Which of 11 crystals of space group P-3m1 has a minimum direct gap of 3.017 eV, within 0.200 eV? To answer this, candidates are calculated one after another with PBE0@PBE in GPAW 26.7.0. Before these calculations, the structures were relaxed with a different method, rev-vdW-DF2. The following table gives the known mean atomic mass of each candidate.

| candidate | mean atomic mass (u) |
|---|---|
| MgB2H8 | 4.9 |
| CdGe2I6 | 113.2 |
| MoTeSe | 100.8 |
| Ge2As2Te5 | 103.7 |
| MgIn2H8 | 23.8 |
| ZrSeS | 67.4 |
| GeBi4Te7 | 150.1 |
| Ga2Cd2O5 | 49.4 |
| SnSeS | 76.6 |
| HfSeS | 96.5 |
| Y2Ge2Te5 | 106.8 |

The next candidate was chosen using a trend from earlier results for crystals of space group P-3m1: a higher mean atomic mass mostly goes with a smaller minimum direct gap.

We start with MgB2H8, which gives a minimum direct gap of 6.870 eV. Since the value is too high, the next candidate is MoTeSe, with a higher mean atomic mass of 100.8 u. Its result is 2.433 eV. A linear estimate from the last two results points to a mean atomic mass of about 88.2 u. The closest remaining candidate is HfSeS, with 96.5 u, which gives 3.170 eV. The result matches the target of 3.017 eV within the tolerance, so this crystal is the one sought.